Using GPAW 26.7.0 with SCAN, runs for LaAlO3 (cubic perovskite) at different values of strain along [111] under uniaxial stress are made until the volume per atom comes within 0.010 Å³ of 10.898 Å³. Only -1.6, -0.8, 0, +0.8 and +1.6 % are available as settings for the runs.

Run 1, at -1.6 %, comes out at 10.787 Å³.
Because stretching a crystal usually gives it more volume, a value that is too low means stepping toward -0.8 %. Result: 10.841 Å³.
Drawing a straight line through the two latest results puts the target at about +0.04 %, so 0 % is used as the nearest available setting. Result: 10.896 Å³.
This meets the tolerance. Search finished.